Calculations with r2SCAN in VASP 6.6.1 seek the share of Mg replaced by Be at which the density of MgSe (zinc blende) equals 3.475 g/cm³, within 0.050 g/cm³. The possible settings are 0, 25, 50, 75 and 100 %. Values between them were not calculated.

At 75 %, the first result is 3.933 g/cm³. This lies above the target. To find the direction, a run at 100 % follows. It yields 4.236 g/cm³. The direction was wrong. A run at 50 % follows on the other side. The result is 3.701 g/cm³. By a linear estimate, the target lies at about 29 %. The run is made at 25 %, the nearest possible setting. It yields 3.480 g/cm³. This is within the tolerance, and the search ended.